Target: an elastic constant C33 of 104.3 GPa, within 6.0 GPa. Candidates: 8 crystals of space group R-3c that contain copper. Each is calculated in turn with MACE-MPA-0 in MACE.

The table lists the volume per atom of each candidate, taken from earlier calculations.

```json
[
  {"candidate": "NbCuO3", "volume per atom (Å³)": 11.58},
  {"candidate": "TaCuO3", "volume per atom (Å³)": 11.38},
  {"candidate": "Cu5W", "volume per atom (Å³)": 12.61},
  {"candidate": "TaCu5", "volume per atom (Å³)": 13.09},
  {"candidate": "NbCu5", "volume per atom (Å³)": 13.28},
  {"candidate": "Cu5Mo", "volume per atom (Å³)": 12.67},
  {"candidate": "CuBiO3", "volume per atom (Å³)": 14.32},
  {"candidate": "Al5Cu", "volume per atom (Å³)": 15.62}
]
```

For crystals of space group R-3c that contain copper, earlier results link a larger volume per atom to a lower elastic constant C33 in most cases, which helps pick the next candidate.

TaCu5 comes first. Its elastic constant C33 is 222.6 GPa.

Above the target. Al5Cu has a larger volume per atom, 15.62 Å³, and gives 103.7 GPa.

Al5Cu meets the target with 103.7 GPa, after two runs.